## Finding the number of layers that gives MoS2 (P6_3/mmc) a chosen band gap

For MoS2 (P6_3/mmc), I searched for the number of layers that gives a band gap of 1.040 eV within 0.030 eV, using calculations with rVV10 in Quantum ESPRESSO. My calculations are limited to the settings 1, 2, 3 and 4 layers.

For a starting point I chose 1 layer. This gave 1.604 eV. The starting setting was already at the limit of the range, and the value was too high, so only one direction was left to search. The run with 3 layers gave 1.023 eV. Since this lies within the tolerance, I took it as the final result and stopped.